Which of 14 crystals that contain silicon has a transverse speed of sound of 4.839 km/s, within 0.100 km/s? We calculate the transverse speed of sound for one candidate at a time with PET-MAD-S 1.6 in UPET. We already know the mean atomic mass of each candidate, collected in the table below.

<table>
<tr><th>candidate</th><th>mean atomic mass (u)</th></tr>
<tr><td>ZrTiSiGe (Pm)</td><td>60</td></tr>
<tr><td>ZrTiSi2Ge2 (C2)</td><td>57</td></tr>
<tr><td>MgSiSbAs (I2_12_12_1)</td><td>62</td></tr>
<tr><td>Si7PbC8 (P3m1)</td><td>31</td></tr>
<tr><td>PtIrSi2 (P2_1/m)</td><td>111</td></tr>
<tr><td>Ti2TaNbSi8 (Cm)</td><td>50</td></tr>
<tr><td>Mg4SiGe3N8 (P1)</td><td>28</td></tr>
<tr><td>SiGeSn2 (Pmm2)</td><td>85</td></tr>
<tr><td>TiSi (Pnma)</td><td>38</td></tr>
<tr><td>ZnSiO3 (R3c)</td><td>28</td></tr>
<tr><td>V2SiAs2S2 (P-6m2)</td><td>49</td></tr>
<tr><td>ZrTaSi2 (R-3m)</td><td>82</td></tr>
<tr><td>Si3Ge2PbC2 (Cmm2)</td><td>58</td></tr>
<tr><td>Zn2Si (antifluorite)</td><td>53</td></tr>
</table>

For crystals that contain silicon, a higher mean atomic mass has mostly gone along with a lower transverse speed of sound in earlier results. That trend guides which candidate to try.

The first candidate is Zn2Si, with a transverse speed of sound of 2.207 km/s. The last result is too low, which points to a crystal with a lower mean atomic mass. For Mg4SiGe3N8, with 28 u, we get 4.862 km/s. It therefore matches the target of 4.839 km/s, and the search is complete.